### Electron affinity of SrCl2 (fluorite) as a function of thickness of a film with (111) faces

The aim is to find the thickness of a film with (111) faces at which SrCl2 (fluorite) has an electron affinity of 1.611 eV to within 0.008 eV. Each run is an HSE06@PBE calculation in GPAW. Structure relaxation had been done beforehand with PBEsol. Runs are restricted to 4, 8, 12 and 16 Å, with no intermediate settings possible.

The first run, at 4 Å, gives 1.850 eV. Too high a value from the first run, made at the outermost setting, leaves one side to search. Running 8 Å next yields 1.655 eV.

The last step went the right way but not far enough. Going further, to 12 Å, gives 1.627 eV. The direction is right, so the search continues further, to 16 Å, and obtains 1.608 eV. With the result this close to 1.611 eV, within the tolerance, no further runs are needed. The search took four runs.